For HfMo2 (cubic Laves), the question was which strain along [110] under uniaxial stress would bring the volume per atom to 17.535 Å³, within 0.004 Å³. Runs with PBEsol in VASP 6.6.1 were made to settle it. Calculations were limited to the settings -0.5, 0, +0.5 and +1 %.

The search started with a run at -0.5 %, which gave 17.479 Å³.

The result so far was too low. Since stretching a crystal usually gives it more volume, the next run used +0.5 %, which gave 17.535 Å³.

This was within the tolerance of the target, and the search ended after two runs.